**Search over strain along [0001] under uniaxial stress for a wanted transverse strain of Sc2PbB2O7 (R32)**

The transverse strain of Sc2PbB2O7 (R32) is to reach -0.35 % within 0.07 %. The strain along [0001] under uniaxial stress needed is found by calculations with PBE in Quantum ESPRESSO. The available settings are limited to -2, -1, +1 and +2 %.

First run at -1 % gives 0.34 %. It is known that a crystal that is stretched in one direction usually shrinks across it. With the value too high, this favours +2 %, which gives -0.67 %. The last two runs, joined by a straight line, put the target near +1.0 %. At +1 %, the closest setting available: -0.33 %. The search is complete after three runs, as this result lies within tolerance.